Matching a desired density of states near the Fermi level within crystals of space group C2/m that contain selenium

The question is which of 12 crystals of space group C2/m that contain selenium has a density of states near the Fermi level of 0.91 states/eV per atom, within 0.03 states/eV per atom. Candidates were calculated one after another with PBEsol using VASP.

The following table gives the mean nearest-neighbour distance of the candidates, taken from earlier calculations.

| candidate | mean nearest-neighbour distance (Å) |
|---|---|
| BiSbSe3 | 2.696 |
| V2SeS | 2.357 |
| TaPt2Te2Se4 | 2.581 |
| Nb5Se2S2 | 2.526 |
| Ag3BiSe4 | 2.660 |
| Cd3SnTe2Se2 | 2.852 |
| PtGe3Te2Se2 | 2.712 |
| Fe3Se4 | 2.346 |
| Co2NiSe4 | 2.352 |
| AuSe | 2.463 |
| Au3BiSe4 | 2.616 |
| Cu3BiSe4 | 2.496 |

The selection was guided by earlier results for crystals of space group C2/m that contain selenium, in which a larger mean nearest-neighbour distance is mostly accompanied by a lower density of states near the Fermi level. First, BiSbSe3 was calculated, yielding a density of states near the Fermi level of 0.10 states/eV per atom. This result is too low, so a candidate with a smaller mean nearest-neighbour distance was taken next: Fe3Se4, with a mean nearest-neighbour distance of 2.346 Å. It gave 0.91 states/eV per atom. With this, the sought crystal was found after two runs in total.